# Finding a target ionisation energy among films that contain arsenic

Goal: which of 13 films that contain arsenic has an ionisation energy of 5.16 eV, within 0.04 eV? Ionisation energy calculated one candidate at a time, with r2SCAN in GPAW. Before these runs, all structures were relaxed with PBE.

The table lists the band gap for each candidate. These values come from earlier calculations.

| candidate | crystal structure | film | band gap (eV) |
|---|---|---|---|
| Ga5Sb2As3(110) | – | 10 Å, Sb at the surface | 0.641 |
| Ga5SbAs4(010) | Cm | 8.3 Å | 1.368 |
| Cd2Si2BiAs3(11-20) | – | 8 Å, Bi at the surface | 0.382 |
| In3AsP2(100) | I-4m2 | 8.5 Å | 1.317 |
| Ga3As2P(010) | Imm2 | 6.0 Å | 0.710 |
| Al2GaAsP2(010) | Imm2 | 17.8 Å | 1.319 |
| GaAs(110) | zinc blende | 16.3 Å | 1.126 |
| GaInAsP(11-20) | R3m | 6.2 Å | 0.709 |
| AlGaSbAs(010) | Cm | 4.2 Å | 1.914 |
| Al3GaAs3P(010) | Cm | 8.0 Å | 1.504 |
| AlAs(110) | zinc blende | 4.1 Å | 2.281 |
| AlIn4As5(010) | Cm | 6.5 Å | 0.743 |
| AlGaAsN(11-20) | P3m1 | 5.4 Å | 0.760 |

Among films that contain arsenic, earlier results link a larger band gap to a higher ionisation energy in most cases. The choice follows this. AlAs(110) first. Result: 5.92 eV. Over target, so smaller band gap next. Candidate GaAs(110), band gap 1.126 eV. Result: 5.19 eV. This is the crystal we were looking for. The search ends.